**Which share of B replaced by Al brings BP (zinc blende) to the target volume per atom?**

At which share of B replaced by Al does the volume per atom of BP (zinc blende) come to 20.5 Å³, within 0.4 Å³? We answer this with PBEsol calculations in VASP 6.6.1. We can only run the calculation at 0, 33.3, 66.7 and 100 %.

Our first run is at 66.7 % and gives 17.2 Å³.

The result is too low, and with just one run the direction is unclear. We therefore try 100 %, which gives 20.5 Å³.

That falls within the tolerance, which finishes the search after two runs.